We search 11 bismuth-doped crystals that contain germanium for a substitution energy of 1.4 eV, within 0.2 eV, calculating one candidate at a time with PET-OMat-S in UPET 0.3.1. We begin from the distances to the site's neighbours obtained in earlier calculations, shown for each candidate in the table that follows.

```
candidate	crystal structure	defect	mean distance to neighbours (Å)
Cd2SiGeO6	R3	Bi-doped, cell of 40 atoms	2.23
Mg2TiGeO6	R3	Bi-doped, cell of 40 atoms	2.33
Mg4SiGe	P4/mmm	Bi-doped, cell of 24 atoms	2.92
ZrHfGe2O8	I-4	Bi-doped, cell of 24 atoms	2.14
SrLi2HfGe2	P-62m	Bi-doped, cell of 36 atoms	2.77
CaPd2Ge2	I4/mmm	Bi-doped, −1.5% biaxial strain in the (001) plane, cell of 25 atoms	2.77
SnGeSiC	P3m1	Bi-doped, cell of 36 atoms	2.47
Si4Ge5Sn	Cm	Bi-doped, cell of 30 atoms	2.75
GeSn2C	P3m1	Bi-doped, cell of 36 atoms	2.86
Si3GeC2	P3m1	Bi-doped, cell of 24 atoms	2.33
SiGe	P3m1	Bi-doped, cell of 36 atoms	2.70
```

Among bismuth-doped crystals that contain germanium, a larger distance to the site's neighbours has mostly gone together with a lower substitution energy in earlier results. This trend, which we apply only within bismuth-doped crystals that contain germanium, guides our choice.

1. For the first candidate, Bi-doped ZrHfGe2O8, the calculation gives 3.4 eV.
2. Since the result is above the target, we turn to a crystal with a larger distance to the site's neighbours, namely Bi-doped SnGeSiC (2.47 Å). It gives 1.4 eV.

We have therefore found the crystal in question and can stop here.